Calculations with LDA in GPAW are used to find the pressure that brings the minimum direct gap of SrSnO3 (cubic perovskite) to 2.3 eV, within 0.1 eV. Before these calculations, the structures were relaxed with r2SCAN. Calculations can be done at 0, 4, 8 and 16 GPa and at no other setting.

The first value, obtained at 0 GPa, is 2.1 eV.

A value that is too low at the outermost setting leaves a single direction open. The search therefore continues with 4 GPa and obtains 2.4 eV.

This is within the tolerance, and the search ends.